The task is to find which of 10 crystals of space group P-4m2 has a band gap of 1.9 eV, within 0.1 eV. We calculate the band gap for one candidate at a time with TPSS in VASP 6.6.1. Structure relaxation was done beforehand, using PBEsol.

For every candidate, the mean atomic mass is known beforehand and listed here.

```
candidate,mean atomic mass (u)
In2SbAs,107
AlGa7N8,39
NiCuAg4Sn2,99
AlGa7As8,70
ZrHfO4,56
CsYCdN2,72
RbYCdN2,63
Al2Ni2CuRu,56
AlGaBi2,129
KYCdN2,54
```

We can use a trend from earlier results here. For crystals of space group P-4m2, those with a higher mean atomic mass mostly have a smaller band gap. The search begins with NiCuAg4Sn2. Its band gap is 0.0 eV. Since the result is too low, the next candidate should have a lower mean atomic mass. We take RbYCdN2 (63 u) and get 0.3 eV. The value is below the target, so we go to a lower mean atomic mass. AlGa7N8, with 39 u, gives 1.9 eV. Its value is close enough to 1.9 eV, which makes it the crystal we wanted. The search took three runs.